The question for this entry: at which biaxial strain in the (0001) plane does the density of TaGe2Sb (R3m) reach 8.94 g/cm³, within 0.02 g/cm³? We answer it with PBEsol calculations in GPAW. Only 0, +1, +2 and +3 % are available as settings for a run.

A first calculation at 0 % yields 9.22 g/cm³. The value so far is too high. Since stretching a crystal usually lowers its density, the next setting to try is +1 %, which gives 9.11 g/cm³. A straight line through the last two runs reaches the target at about +2.5 %. The nearest setting we can use is +3 %, and it gives 8.89 g/cm³. The target lies between the results at +1 % and +3 %, so the next run is at +2 %, between the two. It gives 9.00 g/cm³. Between the neighbouring settings +2 % and +3 % the result passes through 8.94 g/cm³, but neither run lands within the tolerance. The nearest is +3 % with 8.89 g/cm³. A straight line between the two results puts the crossing at about +2.5 %. No setting is found.